### Selecting a crystal by its shear modulus from among crystals that contain tin

The task is to find, among 17 crystals that contain tin, a crystal with a shear modulus of 26.76 GPa, within 6.00 GPa. Candidates are calculated one after another with r2SCAN in VASP.

Earlier calculations give the volume per atom for each candidate, as shown below.

| candidate | structure | volume per atom (Å³) |
|---|---|---|
| CsSnI3 | cubic perovskite | 48.7 |
| Hf2SiSnO8 | Pmmm | 11.3 |
| SnNF | half-Heusler | 11.7 |
| LaIn2Sn | P4/mmm | 27.3 |
| SnC | P6_3mc | 16.1 |
| Si3SnO8 | Cmmm | 8.8 |
| SnPbO3 | R-3 | 17.2 |
| GeSnS4 | I-4 | 26.5 |
| SiGe4Sn3 | P-43m | 26.7 |
| HfRu2Sn | Heusler | 16.4 |
| SnO2 | P4_2/mnm | 12.1 |
| SiSnC2 | P6_3mc | 13.2 |
| Be2SiSnAs4 | I-4 | 20.6 |
| Si2GeSnO8 | Immm | 9.2 |
| SnPbO3 | cubic perovskite | 13.4 |
| GeSnS4 | P222_1 | 26.3 |
| Si6GeSn | R3m | 22.0 |

The choice is guided by earlier results for crystals that contain tin, which show that those with a larger volume per atom mostly have a lower shear modulus.

The first candidate is Si2GeSnO8, and its shear modulus comes out as 154.08 GPa. The result exceeds the target. The next candidate therefore has a larger volume per atom: LaIn2Sn (27.3 Å³), which gives 27.42 GPa. The result falls within the tolerance, and the search among the crystals stops here after two runs.